Target: an electron affinity of 2.9 eV, within 0.1 eV. Candidates: 11 sheets that contain tin. Each is calculated in turn with HSE06@PBE, using GPAW 26.7.0. The geometries come from a prior relaxation with PBE+D3(BJ).

Known band gaps of the candidates, from earlier calculations:

| candidate | form | band gap (eV) |
|---|---|---|
| GeSnS4 | 2 layers | 1.6 |
| SnO | 2 layers | 2.8 |
| Hf2SnS6 | 2 layers | 1.9 |
| BaSnF4 | single layer | 5.2 |
| HfSnSe4 | single layer | 1.3 |
| GeSn2Se6 | 3 layers | 0.9 |
| HfSn2Se6 | 2 layers | 0.9 |
| SnS2 | turned 180°, S over S | 2.2 |
| ZrSn2S6 | 2 layers | 1.8 |
| PtSnS4 | 3 layers | 1.9 |
| ZnSn2O3 | 2 layers | 1.8 |

The choice uses a trend from earlier results for sheets that contain tin: where the band gap is larger, the electron affinity is mostly smaller.

Starting with HfSn2Se6, the calculation gives 5.4 eV. The result is above the target. A larger band gap is needed, so SnO (2.8 eV) comes next and gives 2.9 eV. This matches the target of 2.9 eV, so this crystal is the one sought. The search ends after two runs.